# Screening of crystals that contain tantalum by shear modulus

A shear modulus of 108.48 GPa, within 5.00 GPa, was sought among 12 crystals that contain tantalum by calculating one candidate at a time with PET-OMAD-S in UPET.

Earlier calculations have provided the formation energy for each candidate. These values are given below.

| candidate | formation energy (eV/atom) |
|---|---|
| TaNb2Al7Cu (Cm) | −0.275 |
| TaW2MoP4 (Cm) | −0.687 |
| TaW5CN5 (P3m1) | −0.159 |
| Ta2Si (I4/mcm) | −0.606 |
| Ta5Nb3C8 (R3m) | −0.668 |
| Ta2NbCN2 (Pm) | −0.961 |
| Ta3Ga2 (P4/mbm) | −0.328 |
| ZrTa5C6 (P-3m1) | −0.757 |
| Ta3SiGe5 (C2) | −0.358 |
| ZrTaSi (Fmmm) | −0.727 |
| TaNbC2 (P4/mmm) | −0.661 |
| TaSi2 (P6/mmm) | −0.059 |

For crystals that contain tantalum, earlier results indicate that the shear modulus is mostly lower where the formation energy is higher. This was taken into account when the candidates were chosen.

The calculation for Ta2NbCN2, taken first, gave 159.44 GPa. This result is too high, so a candidate with a higher formation energy was taken next: TaNbC2, with a formation energy of −0.661 eV/atom. It gave 142.41 GPa. A straight line through the last two results indicates a formation energy near −0.063 eV/atom. Among those left, TaSi2 (−0.059 eV/atom) is nearest and gave 45.46 GPa. The two most recent results, joined by a straight line, point to a formation energy of roughly −0.450 eV/atom. Ta3SiGe5, with −0.358 eV/atom, is the nearest remaining candidate, and its calculation gave 110.69 GPa. This crystal was therefore identified as the one sought, after four runs.